Target band gap of AlGaIn2O6 (R3) by varying the pressure

We searched for the pressure that brings the band gap of AlGaIn2O6 (R3) to 2.268 eV within 0.010 eV, using PBE in the unnamed code. Runs are available only at 0, 2.5, 5, 7.5 and 10 GPa.

The first run, at 0 GPa, gives 1.974 eV. Since the first run was already at an end of the range and came out too low, all remaining settings lie on one side. 2.5 GPa is next and gives 2.065 eV.

A straight line through the last two runs reaches the target near 8.1 GPa. The nearest available setting, 7.5 GPa, gives 2.226 eV. Right direction, too short a step. Going on to 10 GPa gives 2.298 eV. Neither 7.5 GPa nor 10 GPa, which are neighbours among the available settings, gives a result within tolerance, although 2.268 eV lies between the two. The nearest result is 2.298 eV, from 10 GPa. Interpolating linearly gives about 9.0 GPa.